**Matching a target band gap within crystals that contain oxygen**

The aim is to identify, among 9 crystals that contain oxygen, a crystal with a band gap of 4.22 eV within 0.10 eV, calculating the band gap of one candidate after another with rVV10 in VASP. The crystal structures used here had been relaxed beforehand with r2SCAN. The mean atomic mass of every candidate is already known and is listed below.

| candidate | mean atomic mass (u) |
|---|---|
| ZrSi3Ge2O12 (P1) | 28 |
| ZrSiO4 (P2) | 31 |
| GaInCuO4 (R3m) | 45 |
| ScGaO3 (Cm) | 33 |
| InGaZnO4 (R3m) | 45 |
| LuScAl2O6 (P2_1/c) | 37 |
| Sr2TiSnO6 (Fm-3m) | 44 |
| YScSi2O7 (C2) | 27 |
| Sc2AlGaO6 (P-6m2) | 28 |

Among crystals that contain oxygen, a higher mean atomic mass has generally gone together with a smaller band gap in earlier results, which helps to decide which candidate to try.

1. The first candidate is GaInCuO4, with a calculated band gap of 0.00 eV.
2. As the result is too low, the search moves to a lower mean atomic mass and takes YScSi2O7 (27 u), which comes out at 4.64 eV.
3. To bring the result down, a crystal with a higher mean atomic mass is needed, and ZrSi3Ge2O12, with a mean atomic mass of 28 u, gives 4.22 eV.

The result lies within the allowed deviation from the target, and this crystal ends the search.